At which biaxial strain in its plane does the band gap of MnBi2Te4 (single layer) come to 0.65 eV, within a tolerance of 0.01 eV? This is established through calculations with RPBE using GPAW 26.7.0. The atomic positions and cell shapes were taken from earlier relaxations carried out with PBE. The set of permitted settings comprises 0, +1, +2 and +3 % and nothing beyond these.

An initial calculation at 0 % yields 0.78 eV.

The search began at the edge of the range of settings, where the computed value proved too high. All remaining candidates lie on a single side, and among them +1 % is examined next, with a result of 0.72 eV.

The last two runs, joined by a straight line, indicate the target at roughly +2.2 %. The closest setting that can be used is +2 %, where the result is 0.65 eV.

The value falls within the accepted tolerance, which brings the search to an end after three runs.